## A search among crystals of space group F222 for a chosen net spin moment per atom

I searched 8 crystals of space group F222 for a net spin moment per atom of 0.066 μB, allowing 0.006 μB. The calculations were made with PBE in VASP 6.6.1, one candidate after another.

The following table gives the volume per atom of the candidates, taken from earlier calculations.

| candidate | volume per atom (Å³) |
|---|---|
| TiAl4Mo | 16.0 |
| SrCr2Ga2 | 22.6 |
| TiTaAl4 | 16.8 |
| VWGe4 | 15.4 |
| Cr5Tl2Sn | 18.5 |
| VAlCu4O6 | 10.0 |
| TiAl4W | 16.0 |
| TiNbAl4 | 16.8 |

For crystals of space group F222, earlier results indicate that the net spin moment per atom is mostly smaller where the volume per atom is larger. The choice of candidates followed this.

For TiAl4Mo, the first candidate, the result was 0.158 μB. That is too high, so I took a crystal with a larger volume per atom next: SrCr2Ga2, with a volume per atom of 22.6 Å³. It gave 0.000 μB. Joining the last two results by a straight line suggests a volume per atom of about 19.8 Å³. I took Cr5Tl2Sn (18.5 Å³), the nearest of those left, and obtained 0.000 μB. That is too low, so I took a crystal with a smaller volume per atom next: TiTaAl4, with a volume per atom of 16.8 Å³. It gave 0.069 μB. This crystal is therefore the one sought, found after four runs.